With PBE+D3 in SIESTA 5.4.2, the band gap of 9 crystals of space group P1 is calculated in turn to find one within 0.050 eV of 1.910 eV.

For each candidate, the volume per atom is known from earlier calculations:

| candidate | volume per atom (Å³) |
|---|---|
| Mg2Zn4CdSnO8 | 13.450 |
| MgZn2SnO4 | 13.571 |
| Si2SnS5O | 22.274 |
| Zn4Si2GeSnN8 | 11.602 |
| Si3GeAs4O2 | 20.423 |
| SiGe3As4O2 | 21.215 |
| AlInP6O18 | 12.355 |
| Si2SnS2O4 | 17.522 |
| Si2SnS3O3 | 19.006 |

For crystals of space group P1, earlier results link a larger volume per atom to lower values of band gap in most cases, which guides the choice of candidate. First comes Si2SnS2O4, which gives 1.626 eV. The value is too low, so Mg2Zn4CdSnO8 is tried next for its smaller volume per atom of 13.450 Å³. It gives 1.099 eV. Mg2Zn4CdSnO8 does not follow the rule of thumb: its result is further from the target. Other factors besides the volume per atom play a part, and the search continues. Since the value is too low, we pick Zn4Si2GeSnN8, whose volume per atom is smaller at 11.602 Å³. The result is 1.896 eV. After three runs, Zn4Si2GeSnN8 reaches the target with 1.896 eV.